Selecting one of the films with (11-20) faces that contain chlorine by its electron affinity

One at a time, candidates from 11 films with (11-20) faces that contain chlorine are calculated with HSE06@PBE in GPAW, until one shows an electron affinity of 2.06 eV within 0.10 eV. All structures used here had previously been relaxed with PBEsol.

The table below lists the band gap of every candidate, taken from earlier calculations.

```
candidate	crystal structure	film	band gap (eV)
Ca2NCl(11-20)	R-3m	7.2 Å	2.09
Cd4BiPCl2(11-20)	–	9 Å, Bi at the surface	1.35
Cs2BrCl(11-20)	R-3m	10.0 Å	5.10
Li3AgPCl(11-20)	R3m	7.1 Å	2.59
Cd4SbPCl2(11-20)	–	9 Å, Sb at the surface	1.46
Na3YCl6(11-20)	R-3	7.0 Å	6.12
Li2HCl(11-20)	R-3m	15.0 Å	4.73
Na2HCl(11-20)	R-3m	3.7 Å	4.44
Li4NCl(11-20)	R-3m	7.2 Å	2.49
LiInAsCl(11-20)	R3m	6.3 Å	1.78
CsBiClF5(11-20)	–	8 Å, Cl at the surface	3.83
```

Earlier results for films with (11-20) faces that contain chlorine show that those with a larger band gap mostly have a smaller electron affinity. This guides the choice of the next candidate. The calculation for Cd4SbPCl2(11-20), the first candidate, gives 3.97 eV. Since the value is too high, the search turns to a larger band gap, choosing CsBiClF5(11-20) (3.83 eV). It gives 5.73 eV. Contrary to the rule of thumb, CsBiClF5(11-20) took the value further from the target. The band gap is evidently not the only factor, and the search goes on. Since the value is too high, the search turns to a larger band gap, choosing Na3YCl6(11-20) (6.12 eV). It gives 2.05 eV. With this result the target is met, and the search among the crystals is complete.